This search goes through 11 crystals of space group R3m that contain sulfur one at a time, calculating the band gap with PBE0 in VASP, until one reaches 2.57 eV within 0.08 eV. Before the calculations, the structures were relaxed using PBE. For all candidates the mean atomic mass is already available:

```
candidate,mean atomic mass (u)
CrAgS2,56.00
AgSbS2,73.44
ZnHgTeS,106.41
Zn4CdS5,53.42
Mg2Hg3SeS4,85.76
Zn3Hg2Se2S3,85.14
Zn4HgS5,62.24
ScAgS2,54.24
Ge4SeS3,58.21
Mg2Zn3SeS4,45.20
HfSeS,96.51
```

Earlier results for crystals of space group R3m that contain sulfur suggest that the band gap is mostly smaller where the mean atomic mass is higher, and the search uses this as a guide. The first candidate is AgSbS2, with a band gap of 1.62 eV. That is too low, so next is a crystal with a lower mean atomic mass: Zn4CdS5, at 53.42 u. It gives 3.29 eV. A linear estimate from the last two points suggests a mean atomic mass near 62.05 u. The closest remaining candidate is Zn4HgS5, at 62.24 u, giving 2.52 eV. So this is the one, and the search is complete after three runs.